Goal: a formation energy of −0.5824 eV/atom, within 0.0700 eV/atom, among 12 crystals that contain lithium. One candidate per run, calculated with SevenNet-0 in SevenNet. From earlier calculations, the candidates have the following values of volume per atom:

```
candidate    structure  volume per atom (Å³)
SrLiLaNb3O9       P3m1                  13.5
LiNbS2            P3m1                  16.2
LiGa2Pt        Heusler                  14.8
Li2NbSe2         P-4m2                  21.6
Li2TaNbP2F2      P-6m2                  13.6
BaLiBi           P-6m2                  34.3
Li5SbO5           C2/m                  10.1
LiGa2AgO4         P3m1                  12.7
LiAgCl2           R-3m                  19.7
LiHS              Pcca                  16.2
LiZr2AlO6       P4/mmm                  13.6
LiSc2Ru        Heusler                  17.5
```

The choice is guided by earlier results for crystals that contain lithium: a larger volume per atom there mostly comes with a higher formation energy. The search starts with LiZr2AlO6, whose formation energy comes out as −2.2422 eV/atom. Next, with a larger volume per atom: Li2NbSe2 (21.6 Å³), giving −0.6072 eV/atom. The search stops here, since this crystal matches −0.5824 eV/atom.